Matching the minimum direct gap of AlInAsP (Pmm2) to a target by changing the pressure

The aim is to find the pressure at which AlInAsP (Pmm2) has a minimum direct gap of 1.872 eV, to within 0.008 eV. Calculations use mBJ in VASP. All structures had first been relaxed using PBE. Runs are possible only at 0, 0.5, 1 and 2 GPa.

We start at 1 GPa. The result is 1.792 eV. The value is below the target. To find the direction, we run at 2 GPa and get 1.872 eV. This lies within the tolerance. The search stops here, after two runs.